The question addressed here is which of 13 point defects in crystals that contain silicon has a maximum gap near the Fermi level of 3.116 eV, within 0.100 eV. The maximum gap near the Fermi level is calculated for one candidate at a time with PBEsol in Quantum ESPRESSO 7.5. The distances to the site's neighbours of the candidates are known from previous calculations and are given below.

| candidate | crystal structure | defect | mean distance to neighbours (Å) |
|---|---|---|---|
| TiSi2C3 | P3m1 | Ta-doped, cell of 48 atoms | 2.022 |
| ZnSiAs2 | I-42d | In-doped, cell of 32 atoms | 2.617 |
| SiC | wurtzite | P-doped, cell of 36 atoms | 1.828 |
| BeSiCO | Pmm2 | P-doped, cell of 32 atoms | 2.076 |
| Mg2SiO4 | spinel | 25% Ga | 1.858 |
| Si2GeO6 | C2 | 16.7% N | 1.767 |
| SiGeO4 | P2_1/c | 25% In | 2.054 |
| Si3Bi2O9 | P6_3/m | Sb-doped, cell of 28 atoms | 2.044 |
| Si3N4 | I-43d | B-doped, cell of 28 atoms | 1.602 |
| ZnCdSiGeO6 | R3 | Ga-doped, cell of 40 atoms | 1.978 |
| ZnCdSiO4 | I2_12_12_1 | P-doped, cell of 28 atoms | 2.213 |
| Si3GeO8 | Immm | Al-doped, cell of 36 atoms | 1.865 |
| Li2SiO3 | Cmc2_1 | B-doped, cell of 36 atoms | 1.481 |

The choice of candidates rests on earlier findings for point defects in crystals that contain silicon, according to which their distances to the site's neighbours and maximum gaps near the Fermi level mostly vary in opposite directions.

The first calculation concerns P-doped BeSiCO and yields a maximum gap near the Fermi level of 0.249 eV. This result is too low, so a crystal with a smaller distance to the site's neighbours is taken next: B-doped Li2SiO3, whose distance to the site's neighbours is 1.481 Å. It gives 4.793 eV. A linear estimate based on the last two calculations gives a distance to the site's neighbours of approximately 1.701 Å. The search continues with Si2GeO6 with 16.7% N, whose distance to the site's neighbours of 1.767 Å is the nearest available, and obtains 3.102 eV. This crystal thus satisfies the condition of the search, which ends here.